### Screening crystals that contain germanium for a chosen minimum direct gap

Target: a minimum direct gap of 1.99 eV (tolerance 0.07 eV) among 15 crystals that contain germanium. I run LDA in VASP on one candidate after another. The geometries come from an earlier relaxation with rVV10. The mean atomic mass of each candidate, known before the search:

| candidate | mean atomic mass (u) |
|---|---|
| GeBiSb3S7 (P3m1) | 72.6 |
| GeSnTe2 (Pmn2_1) | 111.6 |
| Ge2Sb2Te5 (P-3m1) | 114.1 |
| Ge4SnTe4S (R3m) | 95.2 |
| GeBi2Te2Se2 (R3m) | 129.1 |
| ScGe2SbTe5 (P3m1) | 105.6 |
| Ge2SeS (P2_1/m) | 64.1 |
| Sc2Ge2Se5 (P-3m1) | 70.0 |
| HfGe3Sn2O9 (P4mm) | 51.9 |
| ZnGeO2 (P4/nmm) | 42.5 |
| Ge3Sn3Te3SeS2 (Cm) | 91.7 |
| Ge4TeSeS2 (Pm) | 70.2 |
| GeSb2Te2Se2 (R3m) | 104.2 |
| GeSe (Pnma) | 75.8 |
| ZnGeO2 (P2_1/m) | 42.5 |

Among crystals that contain germanium, a higher mean atomic mass has mostly gone with a smaller minimum direct gap in earlier results, so I let the mean atomic mass guide my choice.

I start with Ge2Sb2Te5: 0.32 eV. That is below the target. I move to a lower mean atomic mass and take ZnGeO2 (P4/nmm) (42.5 u), which gives 2.03 eV. That is the one. I stop here.